Searching crystals that contain tungsten for a crystal with a given Debye temperature

For 11 crystals that contain tungsten, the Debye temperature is calculated with SevenNet-0 in SevenNet, candidate by candidate, until one reaches 223 K within 9 K.

The mean atomic mass of each candidate is already known and is listed below.

```
candidate	structure	mean atomic mass (u)
Nb2WCN2	P3m1	68.3
HfWC	P3m1	124.8
TaW2C3	P-6m2	97.4
HfWN2	P-3m1	97.6
HfTi2WO8	C2/m	48.8
W2Si3Ge	Amm2	87.4
NbWSi2	Pmc2_1	83.2
Ta2WMo	Immm	160.4
NbW3	P2/m	161.1
Ta2Nb2WMoP6	Amm2	84.4
VW2N3	P-6m2	76.8
```

Earlier results for crystals that contain tungsten show that those with a higher mean atomic mass mostly have a lower Debye temperature. The search uses this to choose the next candidate. First calculated is HfWN2. Its Debye temperature comes out as 409 K. The result is too high, so the next candidate has a higher mean atomic mass: NbW3, with 161.1 u. It gives 211 K. The last two results define a straight line that meets the target at a mean atomic mass of about 157.3 u. The nearest remaining candidate, Ta2WMo at 160.4 u, yields 218 K. This crystal is the one that was looked for, and the search ends after three runs.